Target: a volume per atom of 32.02 Å³, within 0.70 Å³, for one of 9 crystals of four elements. Calculations are done one at a time with PBE in VASP 6.6.1.

For each candidate the table gives the mean atomic mass, which is known beforehand.

```
candidate    structure  mean atomic mass (u)
BaLi2SnSe4     P-42_1m                 73.23
Ba2Sc2CuO6      I4/mmm                 47.65
Zn2CdTeS2         Imm2                 72.48
NiPt3Si2Ge2         Pm                105.67
YZnCuP2           P3m1                 55.96
CsRbCoAs2         Cmcm                 85.43
Sr2ZrHfO6       P2_1/c                 54.09
PrMn2Ge2C       P4/mmm                 68.01
Hg8Te3Se4S        P3m1                145.97
```

Among crystals of four elements, a higher mean atomic mass mostly goes with a larger volume per atom, according to earlier results. The choice follows this.

Run 1 is YZnCuP2. Result: 17.94 Å³. The result is below target. Next comes NiPt3Si2Ge2, whose mean atomic mass is higher at 105.67 u, and it gives 15.34 Å³. The result for NiPt3Si2Ge2 moved away from the target, against the rule of thumb. So the mean atomic mass is not all that counts. To bring the value up, Hg8Te3Se4S is chosen (mean atomic mass 145.97 u, higher). Result: 32.59 Å³. This is the crystal that was looked for, so the search stops here.